**Searching bismuth-doped crystals for a given substitution energy**

The workflow calculates the substitution energy of 15 bismuth-doped crystals, one at a time. It stops when a result lies within 0.3 eV of 9.1 eV. The calculations use PBEsol in VASP. The following table lists the distance to the site's neighbours of each candidate. These values come from earlier calculations.

<table>
<tr><th>candidate</th><th>crystal structure</th><th>defect</th><th>mean distance to neighbours (Å)</th></tr>
<tr><td>InSb</td><td>zinc blende</td><td>Bi-doped, cell of 32 atoms</td><td>2.89</td></tr>
<tr><td>TaNbCN</td><td>Amm2</td><td>Bi-doped, cell of 24 atoms</td><td>2.33</td></tr>
<tr><td>TaW2N3</td><td>R32</td><td>Bi-doped, +2% biaxial strain in the (0001) plane, cell of 24 atoms</td><td>2.42</td></tr>
<tr><td>Si4Ge</td><td>R-3m</td><td>Bi-doped, cell of 30 atoms</td><td>2.64</td></tr>
<tr><td>Si2GeSn</td><td>R3m</td><td>Bi-doped, cell of 28 atoms</td><td>2.68</td></tr>
<tr><td>TiZnO3</td><td>R3c</td><td>Bi-doped, cell of 40 atoms</td><td>2.15</td></tr>
<tr><td>Si3Ge3N8</td><td>Imm2</td><td>Bi-doped, cell of 28 atoms</td><td>2.11</td></tr>
<tr><td>Zn2SeS</td><td>R3m</td><td>Bi-doped, cell of 32 atoms</td><td>2.61</td></tr>
<tr><td>Si3Sn2C</td><td>P3m1</td><td>Bi-doped, cell of 24 atoms</td><td>2.87</td></tr>
<tr><td>SnPbTeS</td><td>R3m</td><td>Bi-doped, cell of 28 atoms</td><td>3.01</td></tr>
<tr><td>HfNbCN</td><td>R3m</td><td>Bi-doped, cell of 28 atoms</td><td>2.38</td></tr>
<tr><td>MoSiSn</td><td>P3_212</td><td>Bi-doped, cell of 27 atoms</td><td>2.87</td></tr>
<tr><td>ZrSiO4</td><td>I4_1/amd</td><td>Bi-doped, cell of 48 atoms</td><td>2.04</td></tr>
<tr><td>Sc2TeSe2</td><td>–</td><td>Bi-doped, sheet, cell of 35 atoms</td><td>3.02</td></tr>
<tr><td>Mg5ZnO6</td><td>Cmmm</td><td>Bi-doped, cell of 24 atoms</td><td>2.33</td></tr>
</table>

Among bismuth-doped crystals, a larger distance to the site's neighbours mostly goes with a lower substitution energy. The search uses this to choose the next candidate.

Bi-doped Si4Ge is calculated first. It gives 1.6 eV. Since the value is too low, the next crystal needs a smaller distance to the site's neighbours. Bi-doped Si3Ge3N8 has a distance to the site's neighbours of 2.11 Å. Its calculated value is 4.7 eV. The value is too low. Bi-doped ZrSiO4 is calculated next, because its distance to the site's neighbours of 2.04 Å is smaller. The result is 9.0 eV. Its result matches the target of 9.1 eV within the tolerance. This crystal is the one sought.